To find the strain along [010] under uniaxial stress at which CoNi2RuGe4 (Pm) attains a transverse strain of 0.4 %, within 0.1 %, we performed a series of PBEsol calculations with VASP. Since runs are possible only at -2.4, -1.2, +1.2 and +2.4 %, the answer is restricted to these values.

We began at -2.4 %, where the calculation yields 0.9 %. It is known that a crystal that is stretched in one direction usually shrinks across it. As the current result was too high, this pointed to +1.2 % as the next setting, and the run there gave -0.4 %. Drawing a straight line through the last two points suggests that the target is reached at roughly -1.0 %. At the nearest available setting, -1.2 %, the calculation yields 0.4 %. The calculation at -1.2 % gives 0.4 %, which satisfies the target of 0.4 %. In total, three runs were needed.